This search looks for the strain along [110] under uniaxial stress that brings the density of TeO2 (P4_12_12) to 6.31 g/cm³ within 0.01 g/cm³, using UPET with PET-OMAD-S. The set of settings that can be run is fixed to -3.6, -2.4, -1.2 and 0 %.

Running at 0 % first, we obtain 6.09 g/cm³. So far the value is too low, and stretching a crystal usually lowers its density. That points to -2.4 % as the next setting, and it gives 6.24 g/cm³.

A straight line through the last two runs reaches the target at about -3.5 %. The nearest available setting is -3.6 %, which gives 6.32 g/cm³. The result falls within the tolerance, which completes the search.